Calculations with HSE06@PBE in GPAW were used to find the biaxial strain in the (100) plane that brings the band gap of Si2GeO6 (C222) to 6.233 eV within 0.020 eV. Prior to these calculations, the crystal structures were relaxed with PBEsol. Within this data set, the setting takes the values -1.2, 0, +1.2 and +2.4 % only.

The search starts at 0 %, with a result of 6.359 eV. Too high. With only one run, the direction is unknown, so +2.4 % was tried next. The result is 6.067 eV.

The last two results, connected by a straight line, meet the target at about +1.0 %. At +1.2 %, the closest available setting, the result is 6.231 eV. The deviation from the target of 6.233 eV is within the tolerance, and the search ends after three runs.